At which strain along [010] under uniaxial stress does the volume per atom of HfTiN (Cmmm) reach 13.646 Å³, within 0.020 Å³? To answer this, calculations with PBEsol in the unnamed code are run at several settings. A run is possible at each of -2.4, -1.2, 0, +1.2 and +2.4 %, and these are the only settings we can use.

A first calculation at -1.2 % returns 13.452 Å³.

The result up to this point is too low. It is known that stretching a crystal usually gives it more volume, so the setting has to be shifted accordingly, and with +1.2 % the calculation gives 13.632 Å³.

The target is met at +1.2 %, where the result is 13.632 Å³. This took two runs.